One candidate at a time, MACE-MPA-0 calculations in MACE 0.3.16 are used to find which of 8 crystals of space group P4/mmm that contain sulfur reaches a Young's modulus of 67.93 GPa, to within 3.00 GPa.

The table below lists the formation energy for each candidate, as obtained in earlier calculations.

| candidate | formation energy (eV/atom) |
|---|---|
| GeSnSeS | -0.2653 |
| YCd4SbS2O2 | -0.8463 |
| La2Ti2SO5 | -2.9996 |
| SrMgS2 | -1.6042 |
| Li2BiSbS4 | -0.6468 |
| CaSnSO2 | -1.6311 |
| In2SeS | -0.4088 |
| Zn2SO | -0.7764 |

Earlier results for crystals of space group P4/mmm that contain sulfur show that those with a higher formation energy mostly have a lower Young's modulus. This trend, which holds for crystals of space group P4/mmm that contain sulfur, was used to guide the choice.

Starting with CaSnSO2, a Young's modulus of 115.40 GPa is obtained.

This is too high, so a crystal with a higher formation energy is taken next: GeSnSeS, with -0.2653 eV/atom. It gives 67.36 GPa.

With this result the search ends, since this crystal is the one being looked for.